The elastic constant C13 of crystals of space group P-6m2 that contain germanium: a screening for a target value

Out of 9 crystals of space group P-6m2 that contain germanium, one is sought whose elastic constant C13 equals 100 GPa within 3 GPa. The elastic constant C13 is computed candidate by candidate with PBEsol in GPAW.

Previous calculations have determined the formation energy of all candidates. The table gives these results.

| candidate | formation energy (eV/atom) |
|---|---|
| VRuGe | −0.2709 |
| RuMoGe | −0.1983 |
| SiGe3 | 0.0242 |
| Fe3Ge2 | −0.1262 |
| Cr3Ge2 | 0.0267 |
| Ge3C | 0.5779 |
| NbRuGe | −0.4378 |
| TaRuGe | −0.3913 |
| Ge3Sn | 0.0475 |

Earlier results for crystals of space group P-6m2 that contain germanium show that the formation energy and the elastic constant C13 mostly move in opposite directions. This trend guides the choice of candidates.

RuMoGe is calculated first. The result is 96 GPa. The result is below the target. Moving to a lower formation energy leads to VRuGe, whose formation energy is −0.2709 eV/atom. The calculation gives 79 GPa. The rule of thumb fails for VRuGe, whose result lies further from the target. Other factors besides the formation energy must play a role. The search proceeds. Since the result is too low, a candidate with a lower formation energy is chosen. NbRuGe has a formation energy of −0.4378 eV/atom and gives 101 GPa. This crystal is therefore the one sought, and the search ends.